This section seeks the shear strain between [010] and [100] at which BiSbTe2Se (Pm) attains a minimum direct gap of 0.290 eV, to within 0.005 eV, using GLLB-SC as implemented in GPAW. The calculations start from crystal structures that had already been relaxed with PBE+D3(BJ). Calculations are available only at 0, +1.5, +3 and +4.5 %, so the answer can be given only in terms of these settings.

The first run, at 0 %, gives 0.302 eV. With the first run at one end of the range producing a value that was too high, only settings lying on one side were left to examine. Of these, +3 % came next, and the result was 0.254 eV. The target is now enclosed by the runs at 0 % and +3 %, so the next calculation is made at +1.5 %, in between, and it returns 0.289 eV. This lies within the tolerance of the target, and the search therefore ends here.